Screening of crystals that contain arsenic by formation energy

Goal: find among 13 crystals that contain arsenic one with a formation energy of -0.221 eV/atom within 0.020 eV/atom. Candidates are calculated one after another using SCAN+rVV10 in VASP. For each candidate, the volume per atom is already known from earlier calculations. The values are:

```
candidate          volume per atom (Å³)
GaIn3As4 (P-43m)                 26.500
In2BiAs (P-4m2)                  32.524
Mo6As5P (P-62m)                  15.517
CdSiAs2 (I-42d)                  23.631
AsS (C2/c)                       25.014
Mg2GeSnAs4 (I-4)                 25.926
Al4SbAs2P (P-42m)                23.598
Mg2GeSnAs2P2 (C2)                24.526
InAs (wurtzite)                  27.983
Mo3AsP2 (P-62c)                  14.758
Ga3AsP2 (I-4m2)                  20.879
CdPbAs2 (I-42d)                  29.293
AsS (zinc blende)                25.233
```

Among crystals that contain arsenic, a larger volume per atom mostly goes with a higher formation energy. This is known from earlier results. The search uses it to pick candidates. Starting candidate: Mo3AsP2, with -0.513 eV/atom. That is too low. Next comes a crystal with a larger volume per atom: Ga3AsP2, at 20.879 Å³. It gives -0.413 eV/atom. The value is too low, so the search moves to a larger volume per atom. Mg2GeSnAs2P2 has 24.526 Å³, and its result is -0.346 eV/atom. A straight line through the last two results puts the target at a volume per atom of about 31.330 Å³. In2BiAs comes nearest among those left, at 32.524 Å³. It gives -0.129 eV/atom. Linear estimate from the last two results: volume per atom of about 29.133 Å³. Nearest remaining candidate: CdPbAs2, 29.293 Å³. Result: 0.010 eV/atom. CdPbAs2 went the wrong way. So the volume per atom alone does not decide the result. The search continues. A smaller volume per atom should bring the value down, so AsS (C2/c) is chosen, with 25.014 Å³. Its result is -0.211 eV/atom. This is the crystal the search was for. The search ends.